The task is to locate the biaxial strain in the (10-10) plane at which SiSn3O8 (R-3) reaches a minimum direct gap of 2.83 eV, with a tolerance of 0.06 eV. Calculations were done with HSE06@PBE in GPAW. Prior to the calculations, each structure was relaxed with PBE. Only the following settings can be checked: -3, -1.5, 0, +1.5 and +3 %.

A first calculation at 0 % returns 2.61 eV. That is too low, and one run does not show which way to go. A second run at +1.5 % gives 2.26 eV. A straight line through the last two runs reaches the target at about -0.9 %. The nearest available setting is -1.5 %, which gives 2.83 eV. Result within tolerance: -1.5 %, giving 2.83 eV. Runs made: three runs.